Using r2SCAN in VASP 6.6.1, the biaxial strain in the (001) plane was adjusted from run to run to bring the band gap of TaAlPb2O6 (P4/mmm) to 1.78 eV, within 0.01 eV. The available settings are limited to -1, -0.5, 0, +0.5 and +1 %.

Starting at 0 %, the value obtained is 1.86 eV.

Too high so far. To establish the direction, a second point is taken at +0.5 %, which yields 1.82 eV.

A straight line through the last two runs reaches the target at about +1.00 %. The nearest available setting is +1 %, which gives 1.78 eV.

The result falls within the tolerance, which completes the search.

The table below lists every run described above, in the order in which they were carried out.

\begin{tabular}{lr}
\hline
strain (\%) & band gap (eV) \\
\hline
0 & 1.86 \\
0.5 & 1.82 \\
1 & 1.78 \\
\hline
\end{tabular}